### Finding a wanted elastic constant C13 among crystals of space group P3m1

I sought, among 8 crystals of space group P3m1, a crystal with an elastic constant C13 of 79.65 GPa within 3.00 GPa. The elastic constant C13 was computed with SevenNet-l3i5 in SevenNet, one candidate at a time. The table below gives the mean nearest-neighbour distance for each candidate, as obtained in earlier calculations.

```
candidate,mean nearest-neighbour distance (Å)
TaGeSnC,2.2413
Al2SbAs,2.5541
In2SbAs,2.7285
Zn2CdHgS4,2.4371
Ga2SbAs,2.5402
TaV2MoCN3,2.1308
ScInN2,2.1351
Zn4Te3Se,2.6059
```

My choice is guided by earlier results for crystals of space group P3m1, in which those with a larger mean nearest-neighbour distance mostly show a lower elastic constant C13.

The first candidate is Zn4Te3Se, with an elastic constant C13 of 27.07 GPa.

As the value is too low, I went on to Zn2CdHgS4, whose mean nearest-neighbour distance of 2.4371 Å is smaller. The calculation gives 41.19 GPa.

This is too low, so I turned to a crystal with a smaller mean nearest-neighbour distance: TaGeSnC, whose mean nearest-neighbour distance is 2.2413 Å. It gives 77.56 GPa.

This is the crystal I was looking for, so the search ends here, after three runs.